## Tuning the density of AlN (rock salt) by share of Al replaced by In

The aim is the share of Al replaced by In at which AlN (rock salt) has a density of 7.5 g/cm³, within 0.2 g/cm³. Runs with PBEsol in Quantum ESPRESSO are used to find it. The available settings are limited to 0, 25, 50, 75 and 100 %.

A first calculation at 50 % yields 6.6 g/cm³.
Since the value is too low and its trend unknown, the next run goes to 25 % and gives 5.4 g/cm³.
A straight line through the last two runs reaches the target at about 69 %. The nearest available setting, 75 %, gives 7.6 g/cm³.
This is within the tolerance. The search ends after three runs.

Below, each run appears in the order in which it was made.

```
share replaced (%)  density (g/cm³)
50                              6.6
25                              5.4
75                              7.6
```